## Which biaxial strain in the (001) plane gives Be2C (antifluorite) the wanted density

For Be2C (antifluorite), the biaxial strain in the (001) plane is varied until the density comes within 0.008 g/cm³ of 2.410 g/cm³. All runs use PET-OMAD-S in UPET. Only -1.6, -0.8, 0, +0.8 and +1.6 % can be used as settings.

First run: 2.483 g/cm³ at 0 %. The last result was too high. The choice of the next setting follows from the fact that stretching a crystal usually lowers its density. That setting is +0.8 %. It yields 2.445 g/cm³. By a straight line through the last two results, the target lies at about +1.54 %. +1.6 % is the nearest setting that can be used. It gives 2.408 g/cm³. The search ends here, after three runs. The result is within the tolerance.